This section searches 10 crystals of three elements for one with a volume per atom of 34.2 Å³ to within 0.4 Å³, calculating the volume per atom of each candidate in turn with PBE in GPAW. Known mean atomic mass of the candidates:

```json
[
  {"candidate": "Ge3Sn2Pb3", "structure": "P3m1", "mean atomic mass (u)": 134.61},
  {"candidate": "TaVO5", "structure": "Pm", "mean atomic mass (u)": 44.56},
  {"candidate": "HfSnO4", "structure": "P-42_1m", "mean atomic mass (u)": 60.20},
  {"candidate": "LiTlRu2", "structure": "I4/mmm", "mean atomic mass (u)": 103.36},
  {"candidate": "Al3NiPt", "structure": "P3m1", "mean atomic mass (u)": 66.94},
  {"candidate": "ZrV2H4", "structure": "I4_1/a", "mean atomic mass (u)": 28.16},
  {"candidate": "LiFeN", "structure": "P6_3mc", "mean atomic mass (u)": 25.60},
  {"candidate": "Cu2IN", "structure": "P-4m2", "mean atomic mass (u)": 67.00},
  {"candidate": "Ni2WMo2", "structure": "C2/m", "mean atomic mass (u)": 98.63},
  {"candidate": "Ru4Si3Ge", "structure": "R3", "mean atomic mass (u)": 70.15}
]
```

In earlier results for crystals of three elements, mean atomic mass and volume per atom mostly rise together, with a higher mean atomic mass corresponding to a larger volume per atom. Candidates are chosen accordingly.

The search begins with TaVO5, for which the calculated volume per atom is 13.0 Å³. The result is too low. Ge3Sn2Pb3, with a higher mean atomic mass of 134.61 u, follows and gives 34.0 Å³. This crystal satisfies the tolerance for the target value 34.2 Å³, which ends the search after two runs.